**Crystals that contain lithium and their refractive indices: finding the one we needed**

Here the task was to find, among 12 crystals that contain lithium, a crystal with a refractive index of 2.14 (tolerance 0.03). We worked through them one by one with PBE+D3(BJ) calculations in VASP.

Earlier calculations had already given us the minimum direct gap of all the candidates. They are listed here.

| candidate | structure | minimum direct gap (eV) |
|---|---|---|
| LiBr | rock salt | 5.245 |
| LiIO4 | I4_1/a | 1.674 |
| LiAsNF | R3m | 2.413 |
| LiH2N | I-4 | 3.773 |
| LiSbO2 | P4mm | 1.556 |
| LiScBr4 | Cmmm | 2.066 |
| LiHO | P2_1/m | 4.722 |
| Li2ICl | P4mm | 4.743 |
| LiH2N | P-42_1m | 3.959 |
| LiH2N | P4_2/ncm | 3.522 |
| LiS2ClO2 | Imm2 | 2.143 |
| Li2MgO2 | P-3m1 | 5.241 |

Earlier results for crystals that contain lithium showed that those with a larger minimum direct gap mostly had a lower refractive index. We used that to guide the choice.

The first candidate was LiH2N (I-4), and its refractive index came out as 1.67. Since the result was below the target, we moved to a smaller minimum direct gap and took LiSbO2 (1.556 eV), which gave 2.39. The linear estimate from the last two results gave a minimum direct gap of about 2.326 eV for the target. Nearest among the rest was LiAsNF, at 2.413 eV, with a result of 2.30. That was too high, so the next crystal had a larger minimum direct gap. It was LiH2N (P4_2/ncm), with 3.522 eV, and it gave 1.74. We stopped the search without a match. Going by the rule that guided it and what we had already computed, the minimum direct gap had to land between 2.413 eV and 3.522 eV to reach 2.14. No candidate we hadn't tried yet sat in that window. Of everything we ran, LiAsNF came closest, with 2.30.